Task: among 10 crystals of three elements, find one whose Fermi velocity is 3.6 ×10⁵ m/s, within 0.1 ×10⁵ m/s. The Fermi velocity comes from optB88-vdW calculations in CP2K, done one at a time. The structures were relaxed with a different method, PBE+D3(BJ), before these calculations. The table below gives the mean atomic mass of each candidate, known in advance.

```
candidate       mean atomic mass (u)
TiSeS (P3m1)                      53
Pt2TeS (R3m)                     137
PtTeSe (P3m1)                    134
ZnSiN2 (P-6m2)                    30
NbSeS (R3m)                       68
HfTeSe (P3m1)                    128
ZnSnN2 (P-6m2)                    53
ZnGeN2 (P-6m2)                    42
ZrTeSe (P3m1)                     99
ReSeS (R3m)                       99
```

In crystals of three elements, as earlier results show, the Fermi velocity mostly rises with the mean atomic mass: a higher mean atomic mass goes with a higher Fermi velocity. This guides the search. The first calculation, for NbSeS, gives 2.3 ×10⁵ m/s. Too low. The search moves to a higher mean atomic mass and takes ReSeS (99 u). Its result is 3.5 ×10⁵ m/s. This crystal is the one that was looked for, and the search ends after two runs.